Search for the biaxial strain in the (0001) plane that gives Sn2TeSeS2 (P3m1) a target mean nearest-neighbour distance

The question is at which biaxial strain in the (0001) plane the mean nearest-neighbour distance of Sn2TeSeS2 (P3m1) reaches 2.7317 Å, within 0.0020 Å. Calculations with PBE+D3 in CP2K answer it. Only the settings -2, -1, 0, +1 and +2 % are available for runs.

A first run at 0 % gives 2.7204 Å.

The current value is too low. It is known that stretching a crystal usually moves its atoms apart. The next setting is chosen on that basis. The run uses +1 %. It gives 2.7315 Å. This lies within the tolerance. The search ends after two runs.